The density of In8AsP7 (R3) should come to 5.341 g/cm³, within 0.004 g/cm³. The strain along [0001] under uniaxial stress that achieves this is sought with r2SCAN in GPAW 26.7.0. The available settings are -3.6, -2.4, -1.2 and 0 %, and nothing in between can be run.

A first calculation at -3.6 % returns 5.374 g/cm³. So far the result is too high, and stretching a crystal usually lowers its density. That points to -2.4 %, which gives 5.344 g/cm³. This lies within the tolerance. Done in two runs.